**Crystals of space group P3m1 that contain sulfur: selection of a crystal with a given band gap**

This search concerns 12 crystals of space group P3m1 that contain sulfur, of which one with a band gap within 0.030 eV of 0.313 eV is to be found. Each candidate is evaluated separately in GPAW 26.7.0 with LDA. The geometries were taken from an earlier relaxation with PBEsol. Known values of the mean atomic mass for all candidates are given in the following table.

```
candidate    mean atomic mass (u)
Cd6Te2SeS3                     92
Cd5HgSeS5                      83
Zn2TeS                         73
MgZnHg2S4                      77
Cd6SeS5                        76
AuBiS2                        118
Zn3HgTe2S2                     90
CdHgTeS                       118
MgZn5Te3S3                     69
Zr4Hf2CS5                      75
ZnBeS2                         35
Zn6Cd2Se3S5                    63
```

In earlier results for crystals of space group P3m1 that contain sulfur, the mean atomic mass and the band gap mostly move in opposite directions: a higher mean atomic mass goes with a smaller band gap. This trend is used in selecting the next candidate. A first calculation for Cd6Te2SeS3 gave a band gap of 0.000 eV. Being below the target, the result points to a lower mean atomic mass. For Cd5HgSeS5 (mean atomic mass 83 u), the calculation gave 0.301 eV. The result lies within the tolerance, and the crystal is taken as the one that was looked for.